# Search of crystals of space group R3m for a specified value of product of resistivity and mean free path

The aim is to identify which of 12 crystals of space group R3m has a product of resistivity and mean free path of 12.854 ×10⁻¹⁶ Ω m², within 0.700 ×10⁻¹⁶ Ω m². The product of resistivity and mean free path is calculated for one candidate at a time, using r2SCAN in the unnamed plane-wave code. The table below lists the previously calculated volume per atom for each of the candidates.

```
candidate,volume per atom (Å³)
TaMoCN,10.826
VWCS,12.300
ZrVWC2,12.230
In2SbN,24.094
HfTaCN,11.431
Ta2GaC,14.133
RuWN,11.619
ZrAs,20.480
TiTaC,13.519
WMoGe,15.876
V2AlC,11.837
ZrTiC,15.167
```

Earlier results for crystals of space group R3m show that those with a larger volume per atom mostly have a larger product of resistivity and mean free path. This relation is used to guide the choice of candidates.

The search begins with V2AlC. Its product of resistivity and mean free path is calculated to be 10.986 ×10⁻¹⁶ Ω m².

Being below the target, this result points to a crystal with a larger volume per atom. VWCS, whose volume per atom is 12.300 Å³, gives 9.115 ×10⁻¹⁶ Ω m².

Contrary to expectation, the result for VWCS is further from the target. The volume per atom alone does not account for the behaviour, and the search continues. Since the result falls short of the target, the next candidate should have a larger volume per atom. TiTaC, at 13.519 Å³, is selected and yields 10.011 ×10⁻¹⁶ Ω m².

The straight line through the two latest results reaches the target at a volume per atom near 17.387 Å³. WMoGe, whose volume per atom of 15.876 Å³ is the closest among those left, gives 14.437 ×10⁻¹⁶ Ω m².

From the last two results, a linear estimate indicates a volume per atom of approximately 15.033 Å³. The next candidate is therefore ZrTiC (15.167 Å³), with the result 14.051 ×10⁻¹⁶ Ω m².

This is too high, so a crystal with a smaller volume per atom is chosen next: Ta2GaC, with a volume per atom of 14.133 Å³. It gives 13.089 ×10⁻¹⁶ Ω m².

This is the crystal that was sought, and the search concludes here.